## Searching crystals of space group P1 for a target effective hole mass

Among 11 crystals of space group P1, I looked for one with an effective hole mass of 0.382 mₑ, within 0.040 mₑ. I calculated the effective hole mass with PBE in VASP, one candidate at a time.

For reference, this table shows the band gap of each candidate from earlier calculations.

| candidate | band gap (eV) |
|---|---|
| AlGaIn6P8 | 0.75 |
| Zn3CdHg2S6 | 0.86 |
| Al5Sb3AsP | 1.23 |
| ScAlGaBP4 | 0.85 |
| Cs2Ga2Te3S | 1.65 |
| Al5SbAsP3 | 1.37 |
| ScAlGa6O12 | 2.49 |
| Al5GaIn6As2P10 | 1.07 |
| AlIn3As2P2 | 0.49 |
| AlIn5AsP5 | 0.70 |
| Si16Ge3C | 0.35 |

In my earlier results for crystals of space group P1, those with a larger band gap mostly also have a larger effective hole mass. I used this to guide the choice, but only within crystals of space group P1.

For the first candidate, ScAlGa6O12, I obtained 4.726 mₑ.

That is too high, so I moved to a crystal with a smaller band gap: AlIn3As2P2, at 0.49 eV. It gave 0.108 mₑ.

Following a straight line through the last two results leads to a band gap of about 0.61 eV. I ran AlIn5AsP5, the nearest remaining candidate at 0.70 eV, and obtained 0.172 mₑ.

From a linear estimate through the last two results, the target lies near a band gap of 1.39 eV. The closest remaining candidate is Al5SbAsP3, at 1.37 eV. It gave 0.301 mₑ.

A straight line through the last two results puts the target at a band gap of about 1.79 eV. Of the candidates left, Cs2Ga2Te3S comes nearest with 1.65 eV, and it gave 1.248 mₑ.

After five runs, I stopped the search without a match. Judging from the results so far and the rule that guided the search, the wanted crystal should have a band gap between 1.37 eV and 1.65 eV, but none of the untried candidates lies in that range. The closest result was that of Al5SbAsP3, at 0.301 mₑ.